This search goes through 14 point defects in crystals that contain zinc to find one with a change in volume per atom of 1.05 % within 0.20 %. The calculations use PBE in GPAW, one crystal at a time.

The following table lists the distance to the site's neighbours of each candidate, taken from earlier calculations.

| candidate | crystal structure | defect | mean distance to neighbours (Å) |
|---|---|---|---|
| ZnTe | zinc blende | 6.25% As | 2.435 |
| ZnSiO3 | R32 | Sb-doped, cell of 40 atoms | 2.117 |
| MnZn | CsCl type | Cd-doped, cell of 32 atoms | 2.708 |
| Cu2ZnSnSe4 | I-42m | Ni-doped, cell of 32 atoms | 2.352 |
| ZnCu2GeSe4 | I-42m | Hg-doped, cell of 32 atoms | 2.669 |
| ZnCdSeS | Pmm2 | 12.5% Al, +2% biaxial strain in the (010) plane | 2.398 |
| ZnCdTeSe | R3m | 14.3% Al | 2.567 |
| Na2ZnSe2 | Ibam | 12.5% N | 1.989 |
| ZnCdTe2 | P3m1 | 11.1% Mn, +2% biaxial strain in the (0001) plane | 2.777 |
| ZnS | P3m1 | 12.5% Cl | 2.682 |
| Zn5Hg3Se8 | Pm | 6.25% As | 2.501 |
| ZnCd3Se2S2 | Pm | In-doped, cell of 32 atoms | 2.665 |
| Zn4Hg4SeS7 | P3m1 | 14.3% Bi | 2.934 |
| ZnSiH6 | Imma | O-doped, cell of 32 atoms | 1.631 |

Since earlier results for point defects in crystals that contain zinc show that a larger distance to the site's neighbours mostly goes with a larger change in volume per atom, the distance to the site's neighbours serves as a guide in this search. For Hg-doped ZnCu2GeSe4, the first crystal calculated, the result is 3.17 %. To bring the value down, we go to a smaller distance to the site's neighbours. The candidate Ni-doped Cu2ZnSnSe4, at 2.352 Å, gives -0.46 %. Following a straight line through the last two results, the target should lie near a distance to the site's neighbours of 2.484 Å. The closest remaining candidate, Zn5Hg3Se8 with 6.25% As at 2.501 Å, gives -0.29 %. To bring the value up, we go to a larger distance to the site's neighbours. The candidate In-doped ZnCd3Se2S2, at 2.665 Å, gives 1.15 %. This is the crystal that was looked for, so the search ends here.